We look for a crystal among 16 crystals of space group Pm that contain sulfur whose band gap is 0.817 eV, to within 0.100 eV. Each candidate is calculated separately with PBE, using GPAW 26.7.0. Before these calculations, all structures were relaxed with PBEsol.

For every candidate, the mean atomic mass is known beforehand. It is given in the following table.

```
candidate      mean atomic mass (u)
Zn6Be2TeSeS6                   50.6
MgMnCd2S4                      54.0
Zn2Hg4Te3Se2S                 125.5
AlGaIn2SeS3                    62.7
Pb2SeSO6                       62.1
Ba2SeSO6                       48.2
MgZn2CdS4                      49.5
Mg3CdHgSe4S                    73.4
Zn3CdS4                        54.6
BiSbTe2S                      123.6
ZnBe3SO3                       21.6
HgPb3SeS3                     124.7
Ag2H2SO                        44.3
Ga4SeS3                        56.8
Zn6Cd2TeSeS6                   63.5
Sr2SeSO6                       38.2
```

Earlier results for crystals of space group Pm that contain sulfur show that those with a higher mean atomic mass mostly have a smaller band gap. This guides the choice of the next candidate.

The first calculation, for MgMnCd2S4, gives 0.975 eV.

Too high. The next candidate should have a higher mean atomic mass, so we take Ga4SeS3, whose mean atomic mass is 56.8 u. Result: 1.742 eV.

Ga4SeS3 does not follow the rule of thumb: its result lies further from the target. This shows that the mean atomic mass is not all that matters. The search continues. Since we are above the target, we move to a higher mean atomic mass. Mg3CdHgSe4S, at 73.4 u, gives 0.796 eV.

This crystal is therefore the one we were looking for, and the search ends after three runs.